Finding the share of Ti replaced by Mo that gives Ti3Co2Si3 (Cmcm) a prescribed volume per atom

The question to be answered is at which share of Ti replaced by Mo the volume per atom of Ti3Co2Si3 (Cmcm) reaches 13.24 Å³, within 0.02 Å³. It is answered by calculations with PBE in the unnamed plane-wave code. Only a limited set of settings is available for the calculations, namely 0, 33.3, 66.7, 83.3 and 100 %.

A first run is made at 83.3 %, and a value of 13.18 Å³ is obtained.

This is too low, and from a single run the direction of the next step cannot be known. A second run is therefore made at 66.7 %, giving 13.24 Å³. The required value, 13.24 Å³, is reproduced within the tolerance, and the search is concluded.